Setting the mean nearest-neighbour distance of PdTe2 (CdI2 type): a search over pressure

Calculations with PBEsol in the unnamed code determine the pressure at which PdTe2 (CdI2 type) has a mean nearest-neighbour distance of 2.6908 Å, to within 0.0009 Å. Runs are available only at 0, 1, 2 and 3 GPa.

The search begins at 0 GPa, with a result of 2.6971 Å. The last result was too high. Given that pressure usually brings the atoms closer together, 1 GPa is chosen next. It yields 2.6909 Å. The target was 2.6908 Å. This result is within tolerance, and the search stops here.